This search looked for a band gap of 3.191 eV, within 0.100 eV, among 9 crystals of space group P2/m. The band gap was computed candidate by candidate with G0W0@PBE in VASP. All structures were taken from prior relaxations with r2SCAN.

Each candidate's mean atomic mass was available in advance and is tabulated here.

| candidate | mean atomic mass (u) |
|---|---|
| Nb2O5 | 37.97 |
| ScAl2InN4 | 33.72 |
| ZrTi3O8 | 30.23 |
| Zr3SiO8 | 35.81 |
| TiSi3O8 | 21.68 |
| YSc2InN4 | 43.71 |
| SiGe3O8 | 31.16 |
| HfGe3O8 | 43.70 |
| Y2ScInN4 | 49.20 |

The choice of candidates followed a trend seen in earlier results for crystals of space group P2/m: where the mean atomic mass was higher, the band gap was mostly smaller. The first calculation, for SiGe3O8, returned 4.629 eV. Since the value exceeded the target, YSc2InN4 was chosen for its higher mean atomic mass of 43.71 u. Its result was 1.553 eV. From the last two points, a straight line gave about 37.03 u for the mean atomic mass at the target. Nb2O5, with 37.97 u, was nearest among those left and gave 2.729 eV. Linear estimate of the mean atomic mass at the target: about 35.72 u. Nearest remaining candidate: Zr3SiO8 (35.81 u). Result: 4.340 eV. Across four runs, the closest result was 2.729 eV, obtained for Nb2O5. The search rule and these results indicated that the wanted crystal should have a mean atomic mass between 35.81 u and 37.97 u. None of the untried candidates fell between these values, so the search ended without a match.